At what thickness of a film with (110) faces does the density of states near the Fermi level of Hf2Pd (I4/mmm) come to 0.985 states/eV per atom, give or take 0.020 states/eV per atom? This search answers the question with r2SCAN calculations run in GPAW 26.7.0. Before these calculations, all structures were relaxed with a different method, PBEsol. Runs are available at 4.6, 6.9, 9.2 and 11.5 Å and at no other settings.

A first calculation at 4.6 Å returns 1.070 states/eV per atom. With the first run at a limit of the range and its value too high, the remaining choices all lie on one side. The run at 9.2 Å yields 0.706 states/eV per atom. The target lies between the results at 4.6 Å and 9.2 Å, so the next run is at 6.9 Å, between them. It gives 0.978 states/eV per atom. With this result inside the tolerance, we stop after three runs.